The pressure at which BaB6 (Pm-3m) reaches a given shortest interatomic distance

Goal: the pressure where BaB6 (Pm-3m)'s shortest interatomic distance comes to 1.701 Å, within 0.003 Å. Calculations are done with PBEsol in the unnamed code. The choice of setting is limited to -2, -1, 0, 0.3, 0.7, 1.5, 3, 5, 7.5 and 10 GPa.

First run: 0 GPa. Result: 1.736 Å. The current value is too high. Physics tells us that pressure usually brings the atoms closer together. This points to 5 GPa, which gives 1.711 Å. The last two runs give a straight line. It reaches the target at about 7.00 GPa. We run at 7.5 GPa, the nearest setting, and get 1.701 Å. This meets the target 1.701 Å. No further runs are needed.

The table below lists all runs in the order in which they were made.

```
pressure (GPa)  shortest distance (Å)
0                               1.736
5                               1.711
7.5                             1.701
```